This section describes how I searched for the biaxial strain in the (0001) plane at which the minimum direct gap of Ge3N4 (P6_3/m) equals 1.669 eV within 0.040 eV, with calculations at the PBEsol level in Quantum ESPRESSO 7.5. Only -1.2, 0, +1.2 and +2.4 % can be used as settings.

I started at 0 %, which gives 1.958 eV. This is above the target, and a single run does not show which way to go, so I made a second run at -1.2 %. It gives 2.178 eV. A straight line through the last two runs reaches the target at about +1.6 %. The nearest available setting is +1.2 %, which gives 1.691 eV. This falls within the tolerance, which ends the search after three runs.